Which of the crystals of space group I-42m has the wanted band gap

Which of 12 crystals of space group I-42m has a band gap of 2.5 eV, within 0.2 eV? The band gap is calculated with r2SCAN-L in VASP, one candidate at a time.

From earlier calculations, the formation energy is known for every candidate:

```
candidate   formation energy (eV/atom)
Mg2InCuS4                        −1.10
Li3VO4                           −2.51
Ga2CdPbAs4                       −0.20
Ga2CdGeAs4                       −0.26
Mg2ScCuS4                        −1.43
Zn2AlAgS4                        −0.91
Li3NbO4                          −2.55
Ga2CdSiAs4                       −0.28
Mg2AlCuS4                        −1.26
AlCd2AgS4                        −0.85
CdAg2GeTe4                       −0.19
Li3PO4                           −2.48
```

Earlier results for crystals of space group I-42m show that those with a higher formation energy mostly have a smaller band gap, and this guides the choice.

The search begins with AlCd2AgS4, which gives 1.6 eV.

Mg2InCuS4 follows, as its formation energy of −1.10 eV/atom is lower and the last result was too low. The result is 1.4 eV.

The result for Mg2InCuS4 moved away from the target, against the rule of thumb, so formation energy is not all that counts. The search goes on. Mg2AlCuS4 follows, as its formation energy of −1.26 eV/atom is lower and the last result was too low. The result is 2.5 eV.

This matches the target of 2.5 eV within the tolerance, and after three runs the crystal sought has been found.